At which pressure does the lattice parameter c of Be (hcp) reach 3.565 Å, within 0.002 Å? We answer this with PBEsol calculations in Quantum ESPRESSO 7.5. For this question, the workflow performs runs at 0, 1.5, 3, 4.5 and 6 GPa and at no intermediate setting.

The first run, at 1.5 GPa, gives 3.551 Å.

The value so far is too low. Since pressure usually shortens the lattice parameters, the search moves to 0 GPa, which gives 3.564 Å.

This lies within the tolerance of the target, so the search ends here.